### Finding the biaxial strain in the (001) plane that gives Ga2Se3 (Cc) a chosen density

The question: at which biaxial strain in the (001) plane does the density of Ga2Se3 (Cc) reach 4.960 g/cm³, within 0.010 g/cm³? Calculations with PET-MAD-S 1.6 in UPET answer it. Only the settings -2.25, -1.5, -0.75 and 0 % are open to us.

We begin at -0.75 %. The result is 5.020 g/cm³.

At this point the value is too high. A known fact helps here: stretching a crystal usually lowers its density. It points the search toward 0 %. The value for 0 % is 4.958 g/cm³. The target was 4.960 g/cm³. This result lies within the tolerance, so we stop after two runs.